Tuning of GaAs (zinc blende) toward a target minimum direct gap by means of the biaxial strain in the (001) plane

The question addressed here is which biaxial strain in the (001) plane yields a minimum direct gap of 0.578 eV for GaAs (zinc blende), within 0.007 eV. It is answered by PBEsol calculations in VASP 6.6.1. Runs can be carried out at -4.5, -3, -1.5 and 0 % and at no other settings.

The initial run is performed at 0 % and gives 0.428 eV. Since the value at the extreme setting used first was too low, the search was continued on the only remaining side, with -3 %. A value of 0.542 eV was obtained. A straight line through the last two results reaches the target at about -3.9 %. The nearest available setting, -4.5 %, gives 0.578 eV. The result therefore agrees with the target of 0.578 eV within the tolerance, so no further runs were made. In total, three runs were required.